### Finding the biaxial strain in the (0001) plane at which Sb2Te3 (R-3m) attains a target density

The question here is at which biaxial strain in the (0001) plane the density of Sb2Te3 (R-3m) reaches 6.49 g/cm³, within 0.01 g/cm³. I answered it with PET-MAD-S 1.6+D3(BJ) calculations in UPET. I could run the calculations only at the following settings: -2, -1, 0, +1 and +2 %.

A first run at 0 % resulted in 6.33 g/cm³. The last result was too low, and because stretching a crystal usually lowers its density, the following run used -2 %. It returned 6.48 g/cm³. Since this value lies within the tolerance, no further runs were needed, and the search took two runs in total.